This part of the report searches 8 crystals of two elements for one with a minimum direct gap of 5.41 eV, within 0.10 eV, and the minimum direct gap of each candidate is calculated in turn with LDA+SOC in GPAW. The crystal structures used here had already been relaxed with r2SCAN+rVV10 before these calculations were carried out. The table below lists the known mean atomic mass of all the candidates.

```
candidate,structure,mean atomic mass (u)
GeH4,P2_12_12_1,15.33
MoTe2,P6_3/mmc,117.05
PtO2,CdI2 type,75.69
MoSe2,P6_3/mmc,84.63
PtS2,CdI2 type,86.40
CdI2,CdI2 type,122.07
GeTe,Pnma,100.11
BN,P6_3/mmc,12.41
```

The choice of candidates was guided by earlier results for crystals of two elements, which show that those with a higher mean atomic mass mostly have a smaller minimum direct gap.

The first candidate is CdI2, whose minimum direct gap comes out as 1.95 eV. The value is below the target, so the search moves to a candidate with a lower mean atomic mass. This is GeH4, whose mean atomic mass is 15.33 u, and it gives 5.38 eV. This is close enough to the target of 5.41 eV, so this crystal is the one that was sought, found after two runs.